**Step by step: choosing the strain along [100] under uniaxial stress for a wanted volume per atom in FeNi2Pt (Pmma)**

Using PBEsol in VASP 6.6.1, we will search for the strain along [100] under uniaxial stress at which the volume per atom of FeNi2Pt (Pmma) comes to 12.042 Å³, allowing a deviation of 0.010 Å³. Before you choose, check which settings are available. The calculations exist only for -2.4, -1.2, 0, +1.2 and +2.4 %.

To begin, a run at 0 % yields 11.962 Å³. So far the value is too low. Since stretching a crystal usually gives it more volume, the next setting should lie on the side this points to, so we try +2.4 %. It gives 12.066 Å³. The target lies between the results at 0 % and +2.4 %, so the next run is at +1.2 %, between the two. It gives 12.016 Å³. Neighbouring settings +1.2 % and +2.4 % bracket the target of 12.042 Å³, yet neither comes within the tolerance, so no setting works here. Of the two, +2.4 % comes closest, giving 12.066 Å³. Drawing a straight line between the two results, we would reach the target at about +1.8 %.